For AgGaS2 (I-42d), we search for the share of S replaced by Se that brings the volume per atom to 21.562 Å³. A result within 0.200 Å³ counts as a match. The method is PBEsol, and the program is VASP 6.6.1. Only the following settings are possible for the runs: 0, 25, 50, 75 and 100 %.

We begin with a run at 50 %. It gives 22.497 Å³.
That is too high. To find out which way to go, we make a second run at 100 %. The result is 24.295 Å³.
A linear estimate from the last two runs gives about 24 %. The closest setting we have is 25 %. The run there gives 21.699 Å³.
This is within the tolerance of the target, so the search ends.